### Finding the pressure that gives Si3Ge4Sn (Amm2) the wanted lattice parameter a

To find out at which pressure the lattice parameter a of Si3Ge4Sn (Amm2) equals 3.9924 Å within 0.0040 Å, a series of PBE runs was made in GPAW. The available runs cover 0, 1, 2, 3 and 4 GPa, and nothing in between or beyond.

The first run, at 0 GPa, gives 4.0680 Å. So far the result is too high. We know that pressure usually shortens the lattice parameters, so the search moves to 2 GPa. That run gives 4.0265 Å. A linear estimate from the last two runs points to about 3.6 GPa. We use 4 GPa, the closest setting available, and get 3.9927 Å. That result is within the tolerance, which ends the search.